At which strain along [001] under uniaxial stress does the density of Ga2Cd3Pt3 (Pmm2) come to 11.741 g/cm³, within 0.004 g/cm³? We find out with PET-OMat-S in UPET. Only a fixed set of settings is available: -0.8, 0, +0.8 and +1.6 %.

The search starts at +1.6 %, with a result of 11.715 g/cm³. Here stretching a crystal usually lowers its density. Our result is too low, so 0 % is the sensible next step. It yields 11.767 g/cm³. A straight line through the last two runs reaches the target at about +0.80 %. The nearest available setting is +0.8 %. It gives 11.743 g/cm³. This lies within the tolerance of the target, so the search ends.